For SrPbBr4 (P4/nmm), we are looking for the pressure that gives a band gap of 2.52 eV within 0.03 eV. Each run is an r2SCAN+rVV10 calculation in VASP 6.6.1. Before these calculations, we relaxed all structures with r2SCAN+D3(BJ). We can carry out the calculations at 0, 2, 4 and 8 GPa, and at no other settings.

First up is the run at 0 GPa, which gives 2.94 eV. A value that is too high from the very end of the range narrows things down to one side. Our next run therefore used 2 GPa, and it returned 2.70 eV. A linear estimate from the last two runs points to about 3.5 GPa. The nearest available setting is 4 GPa, and it gives 2.52 eV. We are now within the tolerance of the target, so no further runs are needed. In total the search took three runs.